Among 9 crystals that contain selenium, I wanted to find one with a formation energy of -1.055 eV/atom, allowing 0.030 eV/atom. Rather than calculating all of them, I computed the formation energy with PBEsol in Quantum ESPRESSO 7.5 for one candidate after another. To guide the search, I use the mean atomic mass, which is known for all candidates and given below.

```
candidate    structure  mean atomic mass (u)
TiSnSe4         P222_1                 80.41
Zn4Te2SeS           Pm                 78.47
KInSe2           I-42d                 77.97
AlAuSe2            R3m                 95.47
CrWSe6          P4/nmm                 88.71
CdSe         rock salt                 95.69
WMoSe6            P2_1                 94.20
Mg3ZnSe4          R-3m                 56.77
Mg3HgTe2SeS       P3m1                 79.97
```

To choose among the candidates, I rely on a trend seen in earlier results for crystals that contain selenium: where the mean atomic mass is higher, the formation energy is mostly higher as well.

The search starts with Mg3HgTe2SeS. Its formation energy is -0.823 eV/atom. The result is above the target. Moving to a lower mean atomic mass, I took KInSe2, at 77.97 u, which gives -0.846 eV/atom. Since the value exceeds the target, the next candidate should have a lower mean atomic mass. I chose Mg3ZnSe4 (56.77 u) and obtained -1.034 eV/atom. That matches the target of -1.055 eV/atom, and the search among the crystals is complete.